Screening of crystals of four elements by Debye temperature

Which of 14 crystals of four elements has a Debye temperature of 495 K, within 10 K? Candidates were calculated one at a time with MACE-MPA-0 in MACE. Each candidate's mean atomic mass, known beforehand, is given in the table below.

| candidate | mean atomic mass (u) |
|---|---|
| LuMgNO (P4/mmm) | 57 |
| Sr2ZrHfP4 (Imma) | 71 |
| Li2Ta3MnO8 (R3m) | 53 |
| NaZr2BiO6 (R3) | 51 |
| Sr2HfTiO6 (C2/m) | 50 |
| Sr2TiRuO6 (P4/mbm) | 42 |
| Nb3WC2N2 (Pm) | 64 |
| Ta4NbCr3C4 (Pm) | 85 |
| RbLiBi2O6 (R3) | 61 |
| TiAlGa2O6 (R3) | 31 |
| La2YCu3O6 (C2/m) | 54 |
| Ti2Nb2CN3 (I4/mmm) | 42 |
| Al8CoNiIr2 (C222) | 60 |
| RbLuAsI (R3m) | 116 |

Previous results for crystals of four elements indicated that the Debye temperature mostly fell as the mean atomic mass rose, those with a higher mean atomic mass having a lower Debye temperature. The search followed this.

The first candidate was Ti2Nb2CN3, with a Debye temperature of 716 K. Being too high, the result pointed to a higher mean atomic mass. Sr2ZrHfP4 (71 u) was calculated next and gave 357 K. A linear estimate from the last two results pointed to a mean atomic mass of about 60 u. The nearest remaining candidate was Al8CoNiIr2 (60 u), which gave 377 K. Since the value fell short of the target, NaZr2BiO6, with its lower mean atomic mass of 51 u, was taken next, giving 422 K. The value was below the target. A lower mean atomic mass was needed, and Sr2HfTiO6, at 50 u, gave 491 K. That result was within the tolerance, and the search among the crystals ended with this one.